Candidate search for a given effective hole mass among crystals that contain arsenic

The question is which of 12 crystals that contain arsenic reaches an effective hole mass of 2.53 mₑ within 0.01 mₑ. Calculations with PBEsol+D3(BJ) in GPAW 26.7.0 address one candidate at a time. The crystal structures were relaxed beforehand with PBE.

Previously calculated minimum direct gaps of the candidates are as follows.

| candidate | structure | minimum direct gap (eV) |
|---|---|---|
| AlIn2As2P | Cm | 0.40 |
| Al2AsP | Cm | 1.63 |
| MgSiAs2 | Pna2_1 | 1.37 |
| Al2In2SbAs2P | C2 | 0.48 |
| Al3SbAs2 | Cm | 0.58 |
| Ga2AsP | Cm | 0.80 |
| Al2SbAs | R3m | 0.32 |
| SrMg2As2 | P-3m1 | 1.39 |
| AlGa2AsP2 | P3m1 | 1.19 |
| GaAl3As4 | Pm | 1.00 |
| Al5GaAs4P2 | Cm | 1.58 |
| Au2AsPO8 | C2 | 1.66 |

The choice relies on earlier results for crystals that contain arsenic: where the minimum direct gap is larger, the effective hole mass is mostly larger.

First candidate: Ga2AsP. Its effective hole mass is 0.12 mₑ. The value is too low. Au2AsPO8, with a larger minimum direct gap of 1.66 eV, comes next and gives 2.53 mₑ. With a target of 2.53 mₑ, this crystal meets the criterion, and no further crystals are needed.